The aim of this search is to identify, among 13 films with (110) faces, one whose electron affinity equals 4.274 eV to within 0.080 eV. Each candidate was calculated individually with GPAW at the WC level. The atomic positions and cell parameters used were those obtained from a previous PBEsol relaxation. Each candidate's band gap is already known from earlier calculations, and the values are tabulated as follows.

| candidate | crystal structure | film | band gap (eV) |
|---|---|---|---|
| B3P2N(110) | – | 10 Å, N at the surface | 0.7 |
| BN(110) | zinc blende | 12.7 Å | 2.4 |
| TlI(110) | – | 15 Å, Tl at the surface | 1.4 |
| BP(110) | zinc blende | 11.2 Å | 0.2 |
| ZrO2(110) | – | 7 Å, Zr at the surface | 3.1 |
| Si(110) | diamond | 9.6 Å, H-capped | 1.0 |
| InSb(110) | zinc blende | 9.2 Å | 0.8 |
| InTe(110) | C2/m | 12.4 Å | 0.2 |
| Hg2TeSe(110) | – | 9 Å, Te at the surface | 0.5 |
| InCuSe2(110) | I-42d | 4.1 Å | 1.4 |
| MgZnO2(110) | – | 8 Å, Zn at the surface | 1.3 |
| Zr3Hf2O10(110) | – | 7 Å, Hf at the surface | 3.3 |
| Li2S(110) | antifluorite | 12.0 Å | 3.5 |

Previous results for films with (110) faces show a general tendency for the electron affinity to be smaller when the band gap is larger, and candidates were chosen with this in mind. We began with ZrO2(110), obtaining an electron affinity of 2.893 eV. As the result falls short of the target, we turned to MgZnO2(110), whose band gap is smaller (1.3 eV). The calculated value is 3.285 eV. The value lies below the target. The next candidate, BP(110), has a smaller band gap of 0.2 eV and yields 5.166 eV. A straight line through the last two results puts the target at a band gap of about 0.7 eV. Of the remaining candidates, B3P2N(110) comes closest (0.7 eV), and it gives 4.246 eV. The search thus ends with this crystal, whose value agrees with the target of 4.274 eV within the tolerance.